### The lattice parameter a of crystals of the Cu3Au type and the search for a set value

Goal: a lattice parameter a of 4.041 Å, within 0.050 Å. Candidates: 11 crystals of the Cu3Au type. Method: LDA in CP2K 2026.2, one candidate per run.

We already have the mean atomic mass for all candidates. They are listed here.

```
candidate  mean atomic mass (u)
Ni3Sb                      74.5
Zr3Al                      75.2
LaPb3                     190.1
ZrNi3                      66.8
TiNi3                      56.0
Ti3Hg                      86.0
YAl3                       42.5
YIn3                      108.3
La3Pb                     156.0
Mn3Fe                      55.2
YGa3                       74.5
```

Earlier results for crystals of the Cu3Au type give a useful rule. A higher mean atomic mass mostly comes with a larger lattice parameter a. So the mean atomic mass guides the choice.

We start with TiNi3. The result is 3.520 Å. Since the result is too low, we choose a crystal with a higher mean atomic mass. This is YIn3, at 108.3 u. Its result is 4.512 Å. A straight line through the last two results puts the target at a mean atomic mass of about 83.5 u. Of the remaining candidates, Ti3Hg comes nearest (86.0 u). It gives 4.039 Å. So the search ends with this crystal, close enough to 4.041 Å.